Which of 13 crystals of space group Cm that contain nitrogen has a mean nearest-neighbour distance of 2.032 Å, within 0.020 Å? We calculate the mean nearest-neighbour distance for one candidate at a time, using PET-OMat-S in UPET 0.3.1.

We start from what is known. The following table lists the mean atomic mass of each candidate.

```
candidate    mean atomic mass (u)
Al4Ga4PN7                   32.24
Si3Ge2SnN8                  32.88
YSc2In3N6                   50.61
Y2Sc2InN5                   45.26
Al5Ga3N8                    28.51
AlGa3PN3                    38.64
AlGaIn2AsN3                 55.41
Al3GaIn4N8                  45.13
ZrHf2TiN4                   69.01
Al2PN                       24.74
Al2Ga2InN5                  37.83
Ti2CN                       30.44
Sc4InB2N7                   29.59
```

In earlier results for crystals of space group Cm that contain nitrogen, crystals with a higher mean atomic mass mostly show a larger mean nearest-neighbour distance. The choice of candidate follows this trend.

The first candidate is Al4Ga4PN7, which gives 1.938 Å.

That is too low, so next we pick a crystal with a higher mean atomic mass: Al2Ga2InN5, at 37.83 u. It gives 1.941 Å.

Too low. To bring the value up, we move to a higher mean atomic mass. The next candidate is Y2Sc2InN5 with 45.26 u, and it gives 2.291 Å.

Following the straight line through the last two results leads to a mean atomic mass near 39.76 u. The best match left is AlGa3PN3, at 38.64 u. Its value is 2.029 Å.

We are now within the tolerance, so this is the crystal the search was meant to find.